Runs with r2SCAN in the unnamed code are used to find a crystal with a band gap of 2.50 eV, within 0.10 eV. There are 12 crystals of space group Cm to choose from, and they are calculated one at a time.

Earlier calculations give the volume per atom for every candidate. They are listed below.

```
candidate     volume per atom (Å³)
SiGe3C4                      11.50
GeSiC2                       11.10
Ga2AsP                       21.45
MgAlGaO4                      9.79
Mg2AlGa3O8                   10.02
AlSb                         25.58
ZnCdO2                       13.84
Hf2NbVN4                     10.89
Cu3Ag6Pd3Sn4                 16.89
In6Sb3As2P                   31.29
Ga4Sb3As                     27.28
K2TaNbO6                     12.85
```

For crystals of space group Cm, earlier results link volume per atom and band gap. A higher value of one mostly comes with a lower value of the other. The choice of candidates follows this.

1. The first candidate is SiGe3C4. Its band gap comes out as 2.31 eV.
2. The result is too low. So the search turns to a smaller volume per atom. The choice is Mg2AlGa3O8, at 10.02 Å³. Its result is 3.63 eV.
3. The last two results define a straight line. It reaches the target at a volume per atom of about 11.29 Å³. GeSiC2 is nearest among those left, at 11.10 Å³, and it gives 2.49 eV.

The result matches the target of 2.50 eV within the tolerance. The search ends with this crystal.